This search asks which biaxial strain in the (010) plane gives Zr2Hf4C3N3 (Cm) a density of 10.72 g/cm³, with a tolerance of 0.04 g/cm³. The answer comes from a series of calculations with PBE in the unnamed plane-wave code. Only -2.4, -1.2, 0, +1.2 and +2.4 % are available as settings for the runs, and any answer must be chosen from among them.

A first run at -2.4 % gives us 11.31 g/cm³. Because the current value is too high, we need to push it the other way. Here a basic physical fact helps: stretching a crystal usually lowers its density. Following it, we choose 0 % and obtain 10.92 g/cm³. If we draw a straight line through the two most recent results, it meets the target near +1.2 %. We therefore run at +1.2 %, the closest available setting, and get 10.73 g/cm³. That result is close enough to the target, 10.72 g/cm³, and the search ends after three runs.